For HgS (wurtzite) we seek the thickness of a film with (10-10) faces that brings its electron affinity to 3.87 eV, allowing a tolerance of 0.05 eV. The calculations are run with WC in SIESTA 5.4.2. The calculations can be carried out only at the following settings: 3.6, 7.2, 10.8 and 14.4 Å.

Starting at 10.8 Å, the result is 4.71 eV. The value is above the target. One run alone does not show the direction to move in, so we try 7.2 Å next and obtain 4.53 eV.

The last step went the right way but not far enough, so we go further, to 3.6 Å. This gives 3.87 eV. We are within the tolerance, so the search is complete.

The table that follows lists each run in turn, in the order in which it was made.

```
thickness (Å)	electron affinity (eV)
10.8	4.71
7.2	4.53
3.6	3.87
```